So, for AlGaIn2P4 (R3m): which pressure brings its band gap to 0.925 eV, to within 0.008 eV? We'll work it out with PBEsol, using VASP. Keep in mind that the choices are 0, 1, 2 and 3 GPa. We can't do a run at any other setting.

The first run, at 0 GPa, gives 0.810 eV. Here the first run already used the outermost setting and landed too low. With only one side left to try, we take 1 GPa, and the result is 0.858 eV.

If you draw a straight line through the last two points, it reaches the target near 2.4 GPa. So we go to 2 GPa, the closest available, and get 0.902 eV. We're getting closer, but we need to go further. At 3 GPa we get 0.942 eV. We end up between 2 GPa and 3 GPa, two adjacent settings whose results straddle 0.925 eV. Neither is close enough. If we pick the nearer, that's 3 GPa at 0.942 eV, and a straight line between the two results crosses the target at around 2.6 GPa.

Here is the whole sequence of runs, first to last.

| pressure (GPa) | band gap (eV) |
|---|---|
| 0 | 0.810 |
| 1 | 0.858 |
| 2 | 0.902 |
| 3 | 0.942 |